# Search for a target volume per atom among crystals of space group I4_1md

The search seeks, among 9 crystals of space group I4_1md, one with a volume per atom of 11.766 Å³ to within 0.500 Å³, calculating each candidate in turn with PBEsol in Quantum ESPRESSO.

For each candidate the mean atomic mass is known beforehand:

```json
[
  {"candidate": "PdF4", "mean atomic mass (u)": 36.48},
  {"candidate": "TaAlS4", "mean atomic mass (u)": 56.03},
  {"candidate": "TiNbCN", "mean atomic mass (u)": 41.70},
  {"candidate": "LaAgSeO", "mean atomic mass (u)": 85.44},
  {"candidate": "TaAlSe4", "mean atomic mass (u)": 87.30},
  {"candidate": "WAs", "mean atomic mass (u)": 129.38},
  {"candidate": "TiSiO4", "mean atomic mass (u)": 23.32},
  {"candidate": "TaAlO4", "mean atomic mass (u)": 45.32},
  {"candidate": "LaAlSi", "mean atomic mass (u)": 64.66}
]
```

Candidates are selected according to a trend among crystals of space group I4_1md: earlier results show that a higher mean atomic mass mostly goes with a larger volume per atom.

For TaAlS4, the first candidate, the volume per atom comes out as 19.449 Å³. To lower the result, TiSiO4, with a lower mean atomic mass of 23.32 u, is calculated next: 9.089 Å³. From the last two results, a linear estimate gives a mean atomic mass of about 31.77 u. The closest candidate left is PdF4 (36.48 u), which gives 12.822 Å³. No untried candidate has a mean atomic mass between 23.32 u and 36.48 u, the interval in which the sought crystal is expected to lie according to the results so far and the rule guiding the search. The search therefore closed with PdF4 as the closest case, at 12.822 Å³.